Runs with PBEsol in Quantum ESPRESSO are used to determine the pressure at which Zr (hcp) has a c-axis Drude plasma energy of 5.2 eV, within 0.1 eV. Results can only be obtained for 0, 2, 4 and 8 GPa.

The first run, at 0 GPa, gives 4.5 eV. A value below the target from the first run, taken at an end of the range, leaves only one direction open. Next in that direction is 4 GPa, with a result of 4.8 eV. A linear estimate from the last two runs puts the target at roughly 9.3 GPa. The closest setting available is 8 GPa, and it gives 5.2 eV. This meets the target within the tolerance, so the search is complete after three runs.